Calculations with r2SCAN in the unnamed plane-wave code, performed for one candidate at a time, were used to find which of 9 films with (110) faces that contain phosphorus has an electron affinity of 1.65 eV, within 0.04 eV. The mean nearest-neighbour distance of each candidate, known from earlier calculations, is listed in the following table.

\begin{tabular}{lrrr}
\hline
candidate & crystal structure & film & mean nearest-neighbour distance (Å) \\
\hline
AlGaInP3(110) & C222\_1 & 5.3 Å & 2.36 \\
InP(110) & zinc blende & 22.8 Å & 2.54 \\
GaInP2(110) & Pmn2\_1 & 10.7 Å & 2.40 \\
MgSiP2(110) & I-42d & 4.1 Å & 2.22 \\
Sr2ZnAsP(110) & Cmc2\_1 & 8.2 Å & 2.59 \\
NbP(110) & I4\_1md & 8.2 Å & 2.48 \\
Li5Zn7In2P7(110) & – & 14 Å, In at the surface & 2.48 \\
BeSnP2(110) & – & 10 Å, P at the surface & 2.24 \\
In2AsP(110) & I-42d & 12.9 Å & 2.56 \\
\hline
\end{tabular}

Guided by earlier results for films with (110) faces that contain phosphorus, candidates were chosen on the basis that a larger mean nearest-neighbour distance mostly goes with a smaller electron affinity among them.

For In2AsP(110), the first candidate, the calculated electron affinity is 4.10 eV. With the value above the target, we turned to Sr2ZnAsP(110), whose mean nearest-neighbour distance is larger at 2.59 Å, giving 1.66 eV. No other candidates were needed, because this crystal meets the target of 1.65 eV within the tolerance.